To find which of 15 crystals that contain lanthanum reaches a maximum zone-centre phonon frequency without LO shift of 617.81 cm⁻¹ within 30.00 cm⁻¹, we ran PBEsol calculations in the unnamed plane-wave code, one candidate at a time. Values of mean nearest-neighbour distance for all candidates were available from earlier calculations:

| candidate | structure | mean nearest-neighbour distance (Å) |
|---|---|---|
| LaCrPO | P4/nmm | 2.328 |
| LaAl2 | P6/mmm | 2.873 |
| Na2La2Si3O10 | I4/mmm | 1.896 |
| LaMg7 | P4/mmm | 3.139 |
| Sr2LaRuO6 | R-3 | 2.104 |
| LaZnAuBi2 | P3m1 | 2.827 |
| LaHfNO2 | Pmma | 2.138 |
| LaGa2Pd2 | I4/mmm | 2.672 |
| La4TeSO4 | Cmmm | 2.568 |
| LaLuIn2O6 | R32 | 2.148 |
| La2MgTiO6 | R-3 | 2.044 |
| LaAlGa | P-6m2 | 2.779 |
| La2TiInO6 | R-3 | 2.100 |
| LaAl2BiO6 | P-3m1 | 1.961 |
| LaLuAl2O6 | P4/mmm | 2.007 |

We used a trend from earlier results for crystals that contain lanthanum: those with a larger mean nearest-neighbour distance mostly have a lower maximum zone-centre phonon frequency without LO shift.

A first calculation for LaMg7 gave 239.34 cm⁻¹. The result fell short of the target, so we went to La4TeSO4, whose mean nearest-neighbour distance of 2.568 Å is smaller. It gave 534.76 cm⁻¹. Following a straight line through the last two points, we aimed for a mean nearest-neighbour distance of about 2.407 Å. The nearest remaining crystal, LaCrPO at 2.328 Å, gave 453.04 cm⁻¹. The result of LaCrPO moved away from the target despite its mean nearest-neighbour distance, so the rule of thumb did not hold here. We continued. Since the result was too low, we chose La2TiInO6, with a smaller mean nearest-neighbour distance (2.100 Å). Its result was 644.50 cm⁻¹. This was the crystal we were looking for, so the search ended after four runs.